Which of these 9 crystals of four elements has a maximum zone-centre phonon frequency without LO shift of 225.48 cm⁻¹, within 10.00 cm⁻¹? I calculate the maximum zone-centre phonon frequency without LO shift one candidate at a time, with PBEsol in VASP 6.6.1. Known mean atomic mass for all candidates:

| candidate | mean atomic mass (u) |
|---|---|
| HgPb2Te2S (P3m1) | 150.4 |
| CdAg2SiS4 (I-42m) | 60.6 |
| MgZnSbI (P3m1) | 84.6 |
| MgSnSeC (R3m) | 58.5 |
| Sc2AlInN4 (Cmmm) | 36.0 |
| B3AsPN (P3m1) | 25.4 |
| Be2GeSnP4 (I-4) | 41.7 |
| In4SbAs2P (I-42m) | 95.2 |
| Al2SbAsP2 (P3m1) | 52.1 |

Previous results for crystals of four elements link mean atomic mass and maximum zone-centre phonon frequency without LO shift. Those with a higher mean atomic mass mostly have a lower maximum zone-centre phonon frequency without LO shift, and I choose on that basis.

I start with CdAg2SiS4. Its maximum zone-centre phonon frequency without LO shift comes out at 497.60 cm⁻¹. The result is above the target, so the next pick has a higher mean atomic mass. That is In4SbAs2P, with 95.2 u, and it gives 304.39 cm⁻¹. That is above the target. Next is HgPb2Te2S, with a higher mean atomic mass of 150.4 u. Result: 222.14 cm⁻¹. This crystal fits, which ends the search.